We ask at which pressure the volume per atom of SnSe2 (CdI2 type) reaches 22.8 Å³, within 0.3 Å³, and answer with PBE+D3(BJ) calculations in the unnamed plane-wave code. Here the calculation accepts only a few settings, namely -1, 0, 0.3, 0.7, 1.5, 3, 5, 7.5 and 10 GPa.

The first run, at 0 GPa, gives 25.6 Å³.

So far the result is too high. We know that pressure lowers the volume per atom. This points us to 1.5 GPa, and the run there gives 24.5 Å³.

The last two runs, joined by a straight line, put the target at about 3.82 GPa. We take 3 GPa as the nearest setting and find 23.7 Å³.

We fit a straight line to the last two runs and read off about 4.69 GPa. The run at 5 GPa, nearest to that, gives 22.9 Å³.

We are now within the tolerance, so no further run is needed. The search takes four runs in total.

All runs from the steps above appear below, listed in the order we made them.

```
pressure (GPa)  volume per atom (Å³)
0                               25.6
1.5                             24.5
3                               23.7
5                               22.9
```